At which pressure does the mean nearest-neighbour distance of MgHgS2 (P-4m2) reach 2.464 Å, within 0.002 Å? Calculations with LDA in CP2K 2026.2 answer this. Runs can only be done at 0, 1, 2 and 4 GPa. Nothing in between is available.

The first run, at 4 GPa, gives 2.414 Å. We know that pressure usually brings the atoms closer together. With the value so far too low, the next setting to try is 2 GPa. It gives 2.437 Å. A straight line through the two latest runs crosses the target at about -0.3 GPa. The run at 0 GPa, nearest to this, gives 2.463 Å. That is close enough to the target of 2.464 Å, so the search stops here after three runs.